Aim: the biaxial strain in the (001) plane that brings the strain normal to the plane of ScInN2 (Pmm2) to 0.650 %, within 0.100 %. Method: PBEsol in VASP 6.6.1. The set of settings I can compute is fixed to -1.5, -0.75, +0.75 and +1.5 %, and no other setting can be checked.

The first run, at -0.75 %, gives 0.469 %. The result so far is too low. Since a crystal that is stretched in a plane usually gets thinner across it, I move to -1.5 %, which gives 0.974 %. Result of the search: no setting qualifies. The target of 0.650 % sits between the values from -1.5 % and -0.75 %, two neighbouring settings, and both miss the tolerance. The best I have is -0.75 %, at 0.469 %. A straight line through both results crosses 0.650 % at about -1.02 %.